The search covers 12 crystals that contain aluminium, of which one with a density of states near the Fermi level of 0.612 states/eV per atom, to within 0.020 states/eV per atom, is required. Each candidate is calculated individually with rev-vdW-DF2 in CP2K 2026.2. Previous calculations supply the following values of the mean nearest-neighbour distance for the candidates.

```
candidate,structure,mean nearest-neighbour distance (Å)
Li2AlAg,F-43m,2.728
Al2B2SbN3,P-6m2,2.177
Al2Cu5Ag,R-3m,2.517
AlIr3,Cu3Au type,2.719
AlIn3Sb2N2,Cmm2,2.252
NbAl,Cmmm,2.825
Hf2AlC,P6_3/mmc,2.439
Ti2AlC,P6_3/mmc,2.301
LuAl2,cubic Laves,2.879
Ba2AlPd2,Fdd2,2.871
TaAl2,I4/mmm,2.807
AlBPN,P3m1,1.916
```

Previous results for crystals that contain aluminium indicate that the density of states near the Fermi level is mostly higher where the mean nearest-neighbour distance is larger. This relation informs the selection.

1. For Al2Cu5Ag, the first candidate, the calculation yields 0.272 states/eV per atom.
2. The result lies below the target. A candidate with a larger mean nearest-neighbour distance is therefore selected, namely LuAl2, at 2.879 Å, and its calculation yields 0.612 states/eV per atom.

The search thus concludes with LuAl2, whose value of 0.612 states/eV per atom meets the target.